### Pressure and the minimum direct gap of CuI (zinc blende)

For CuI (zinc blende), which pressure gives a minimum direct gap of 1.22 eV, within 0.01 eV? Each run is a PBEsol calculation in Quantum ESPRESSO. Runs can be made only at 0, 0.5, 1 and 2 GPa. Settings in between cannot be run.

A first calculation at 0 GPa yields 1.17 eV. The first run used a setting at one end of the range. Its result was too low. Only settings on one side remain. The next run uses 1 GPa and gives 1.22 eV. That meets the tolerance, and the search stops after two runs.